Calculations with PBE in VASP 6.6.1 are used to find which of 14 crystals of space group Pnma has an effective electron mass of 0.217 mₑ. Candidates are taken one by one, and a deviation of up to 0.030 mₑ is accepted. The table below gives the band gap of every candidate, taken from earlier calculations.

```
candidate  band gap (eV)
KSn3P3               1.1
KSi3P3               1.0
CdSnO3               0.7
Li2HIO               4.3
CsSrBr3              4.5
Li3AsO4              4.2
HfTeO5               1.4
ZnTeO4               1.1
SrCaSi               0.4
CdAl2O4              2.4
Sc2O3                2.0
CaZrO3               4.0
CaCO3                4.7
LaTeCl               0.9
```

The search relies on a trend seen in earlier results for crystals of space group Pnma. Those with a larger band gap mostly have a larger effective electron mass.

First comes Li3AsO4, with an effective electron mass of 0.623 mₑ.

Since the value is too high, CdAl2O4 is chosen next for its smaller band gap, 2.4 eV. It gives 0.288 mₑ.

Joining the last two results by a straight line suggests a band gap of about 2.0 eV. Sc2O3, at 2.0 eV, is the nearest remaining candidate and gives 0.935 mₑ.

The value for Sc2O3 moved the wrong way. The rule of thumb based on the band gap is only a guide, and the search continues. Since the value is too high, SrCaSi is chosen next for its smaller band gap, 0.4 eV. It gives 0.207 mₑ.

That matches the target of 0.217 mₑ, so this is the crystal sought. The search stops here.